### YC2 (I4/mmm): strain along [001] under uniaxial stress required for a target volume per atom

The aim is the strain along [001] under uniaxial stress that brings the volume per atom of YC2 (I4/mmm) to 13.625 Å³, within 0.020 Å³. Calculations with PW91 in VASP answer this. Calculations are available only at -3, -2, -1 and 0 %.

Starting at 0 %, the result is 13.960 Å³. The result is too high. It is known that stretching a crystal usually gives it more volume, which points to -2 %. The run at -2 % gives 13.730 Å³. A linear estimate from the last two runs puts the target at about -2.9 %. The nearest setting available is -3 %, which gives 13.612 Å³. The result matches the target of 13.625 Å³ within tolerance, and no further runs are needed.